To find which of 11 crystals of three elements came to a minimum direct gap of 5.57 eV, within 0.10 eV, candidates were calculated singly in VASP with PBEsol.

Values of mean nearest-neighbour distance from earlier calculations were available for all candidates and are given below.

| candidate | structure | mean nearest-neighbour distance (Å) |
|---|---|---|
| ZnCd3Te4 | Cm | 2.723 |
| SrZn4S5 | R-3m | 2.568 |
| AlGa5As6 | R3 | 2.450 |
| SrCaO2 | Pnma | 2.338 |
| Al5In2Sb7 | I-4m2 | 2.696 |
| Al4SbAs3 | Pmm2 | 2.487 |
| YNbO4 | P-42_1m | 2.004 |
| Ca2AsCl | R-3m | 2.906 |
| La2AsN | P3m1 | 2.526 |
| Ca3P2O8 | R-3m | 1.717 |
| NaSnAs | P6_3mc | 2.807 |

Earlier results for crystals of three elements showed that those with a larger mean nearest-neighbour distance mostly had a smaller minimum direct gap, and this guided the choice of candidates.

Ca2AsCl was calculated first. Its minimum direct gap was 1.40 eV. The value lay below the target, so YNbO4, with a smaller mean nearest-neighbour distance (2.004 Å), followed. It gave 2.70 eV. Too low. The search moved to a smaller mean nearest-neighbour distance and chose Ca3P2O8, at 1.717 Å, which gave 5.56 eV. With this result the crystal sought was found, and no further candidates were calculated.